# Screening crystals that contain sulfur for a target band gap

Among 8 crystals that contain sulfur, one with a band gap of 5.702 eV, within 0.090 eV, is sought. Calculations use CAM-B3LYP in VASP 6.6.1, one candidate per run.

For each candidate, the volume per atom is available from earlier calculations. The values are as follows.

```
candidate            volume per atom (Å³)
LiInS2 (R-3m)                        18.7
Al2GaAg3S6 (P31m)                    18.9
ZnCu2SnSe2S2 (Fmm2)                  22.0
Zn2AlAgS4 (I-42m)                    20.8
HgS (zinc blende)                    26.2
PbS (zinc blende)                    36.7
ZnAlCdAgS4 (I-4)                     22.1
AlAgS2 (P3m1)                        18.6
```

In earlier results for crystals that contain sulfur, the volume per atom and the band gap mostly move in opposite directions. A candidate with a larger volume per atom is therefore expected to have a smaller band gap.

The search starts with HgS: band gap is 2.689 eV.

The result is below target. Next is AlAgS2, with a smaller volume per atom of 18.6 Å³, giving 5.660 eV.

The result lies within the tolerance, so the search stops at this crystal.